The volume per atom of SiC (wurtzite) was to be brought to 10.655 Å³, within 0.040 Å³, by choice of the biaxial strain in the (11-20) plane. The runs used PBEsol in GPAW 26.7.0. Runs were possible only at the following settings: -2, -1, 0, +1 and +2 %.

The run at +1 % came first and gave 10.570 Å³.

The next setting, +2 %, was chosen on the side indicated by the fact that stretching a crystal usually gives it more volume, as the value so far was too low. It gave 10.751 Å³.

Between the neighbouring settings +1 % and +2 % the result passed through 10.655 Å³, but no available setting came within the tolerance. The closest result, 10.570 Å³, came from +1 %. A linear estimate put the crossing at about +1.5 %.